# Finding a crystal with a chosen mean nearest-neighbour distance among crystals that contain oxygen

Which of these 11 crystals that contain oxygen has a mean nearest-neighbour distance of 2.16 Å, within 0.01 Å? We calculate the mean nearest-neighbour distance for one candidate at a time, using r2SCAN+rVV10 in VASP 6.6.1. Here is the mean atomic mass of each candidate, which is already known:

| candidate | structure | mean atomic mass (u) |
|---|---|---|
| TiBiO3 | R3m | 61 |
| B2O3 | R-3c | 14 |
| MoPbO3 | cubic perovskite | 70 |
| La2AlGaO6 | R-3 | 47 |
| GePb5O8 | P-1 | 88 |
| ZnCdPb2O4 | P4mm | 82 |
| TiO2 | Pbcn | 27 |
| NaSn2BiO6 | P4/mmm | 57 |
| AlInO3 | R3m | 38 |
| MgGeO3 | P4mm | 29 |
| LuGaO3 | P6_3/mmc | 59 |

Here is a helpful pattern from earlier results: among crystals that contain oxygen, the mean atomic mass and the mean nearest-neighbour distance mostly rise together. So we let the mean atomic mass guide our choice. We begin with LuGaO3, and the result is 2.10 Å. Since the result is too low, the next candidate should have a higher mean atomic mass. We take TiBiO3 (61 u) and get 2.03 Å. Here the rule of thumb fails, since TiBiO3 gives a value further from the target. The mean atomic mass is not all that matters, so we keep searching. To bring the value up, we go to a crystal with a higher mean atomic mass: MoPbO3, at 70 u. This gives 2.16 Å. This crystal meets the target of 2.16 Å, so no more candidates need to be checked. In total the search took three runs.